### Control of the density of Cr2FeSe4 (C2/m) by biaxial strain in the (010) plane

The target is a density of 7.322 g/cm³ ± 0.020 g/cm³ for Cr2FeSe4 (C2/m). The required biaxial strain in the (010) plane is found from LDA runs in VASP. The accessible settings are restricted to -3, -1.5, 0, +1.5 and +3 %.

A first calculation at 0 % yields 7.557 g/cm³. The value is too high. Since stretching a crystal usually lowers its density, the next setting is +1.5 %, which gives 7.441 g/cm³.

A linear estimate from the last two runs points to about +3.0 %. We run the nearest setting, +3 %, and obtain 7.329 g/cm³. This meets the target of 7.322 g/cm³ within tolerance, ending the search after three runs.

All runs described above are listed below in the order performed.

```
strain (%)  density (g/cm³)
0                     7.557
1.5                   7.441
3                     7.329
```